The aim is to find which of 9 crystals that contain zirconium has a band gap of 2.15 eV, within 0.10 eV. The band gap is calculated for one candidate at a time with revTPSS in VASP. For each candidate, the formation energy from earlier calculations is given below.

```
candidate         structure  formation energy (eV/atom)
ZrPtSi         half-Heusler                     -0.9882
ZrTe                WC type                     -1.0258
PbZrO3     cubic perovskite                     -2.4622
BaZrAl2O6             I-42m                     -2.9931
Ba2ZrPbO6             Fm-3m                     -2.5625
Ba2ZrSnO6             Fm-3m                     -2.8609
Zr3Mo2Si3          P6_3/mcm                     -0.8243
Zr3Ga            Cu3Au type                     -0.3878
PbZrO3                 P4mm                     -2.4956
```

The candidates are crystals that contain zirconium. For such crystals that contain zirconium, earlier results link a higher formation energy with a smaller band gap in most cases. The choice relies on this link.

1. The first candidate is Ba2ZrSnO6, with a band gap of 4.20 eV.
2. The value exceeds the target, so the search moves to a higher formation energy. ZrTe, at -1.0258 eV/atom, gives 0.00 eV.
3. The value falls short of the target, so the search moves to a lower formation energy. PbZrO3 (P4mm), at -2.4956 eV/atom, gives 2.18 eV.

This is within the tolerance. The search ends after three runs with this crystal.